To establish the biaxial strain in the (0001) plane at which the in-plane stress of MoN (NiAs type) equaled −7.1 GPa to within 1.0 GPa, a series of PBEsol calculations was run in VASP. Only the settings -2, -1, +1 and +2 % were available for the calculations.

The first run, at −2 %, gave −16.0 GPa.

Because more stretching needs more tensile stress and the last result was too low, the search proceeded to −1 %. This run gave −7.5 GPa. This value fell within the tolerance, so the search was concluded after two runs.